The biaxial strain in the (0001) plane at which the density of MoS2 (R3m) equals 5.22 g/cm³ within 0.01 g/cm³ is sought. Calculations are carried out with LDA in GPAW. Runs are possible at the following settings only: 0, +0.75, +1.5 and +2.25 %.

Starting at 0 %, the first result is 5.27 g/cm³.

The value obtained so far is too high. Since stretching a crystal usually lowers its density, the next run is made with +1.5 %, which gives 5.17 g/cm³.

The last two runs are joined by a straight line, which meets the target at roughly +0.75 %. A run at +0.75 %, the nearest available setting, yields 5.22 g/cm³.

This result is accepted as within the tolerance, and the search is concluded.